Goal: a formation energy of −1.14 eV/atom, to within 0.10 eV/atom. The candidates are 11 crystals that contain hafnium. PBE calculations in VASP are run for one at a time.

Below is the volume per atom of each candidate, taken from earlier calculations.

```
candidate,structure,volume per atom (Å³)
Hf4Cr2CN,P-3m1,15.51
ZrHfSi4,Pmma,16.60
Hf4ZnSi,I422,19.18
HfTi2O6,P-3m1,9.93
Y4ZrHfO10,Amm2,15.76
HfZnSb2,R3m,32.15
ZrHf2CN2,C2,12.13
HfGe3O8,Pmmm,10.59
ZrHfSe4,Cmmm,26.64
Zr2HfGeO8,P-4m2,11.26
BaHfS3,I4/mcm,24.69
```

We can use a trend here. Earlier results for crystals that contain hafnium show that the formation energy is mostly higher where the volume per atom is larger. This points to the next candidate.

The search begins with Zr2HfGeO8. It gives −2.86 eV/atom. Too low. We move to a larger volume per atom and pick BaHfS3 (24.69 Å³). The result is −1.85 eV/atom. Below target, so the search turns to a larger volume per atom. ZrHfSe4 has 26.64 Å³ and gives −1.20 eV/atom. That is close enough to −1.14 eV/atom. The search ends after three runs.